This search concerned the pressure needed for SrSc2NbO6 (R32) to reach a volume per atom of 11.98 Å³, within 0.03 Å³. The volume per atom was calculated with PBEsol, using Quantum ESPRESSO 7.5. Only the settings 0, 1.5, 3, 4.5 and 6 GPa were available for the runs.

The search began at 0 GPa, which gave 12.51 Å³. The result up to this point had been too high. As pressure lowers the volume per atom, 1.5 GPa lay on the side that should correct this, and it gave 12.36 Å³.

A straight line through the last two runs reached the target at about 5.3 GPa. The nearest available setting was 6 GPa, which gave 11.96 Å³. Since this fell within the tolerance, the search stopped after three runs.